Sought here is the biaxial strain in the (111) plane at which Li2S (antifluorite) attains a volume per atom of 15.086 Å³, within 0.060 Å³, as calculated with PBEsol in Quantum ESPRESSO 7.5. Runs are restricted to -2.4, -1.2, 0, +1.2 and +2.4 %, and no intermediate settings can be computed.

A first run at −2.4 % results in 14.512 Å³.

Because stretching a crystal usually gives it more volume, a value that is too low calls for a move toward 0 %. The run there gives 15.072 Å³. That is close enough to 15.086 Å³, so the search stops after two runs.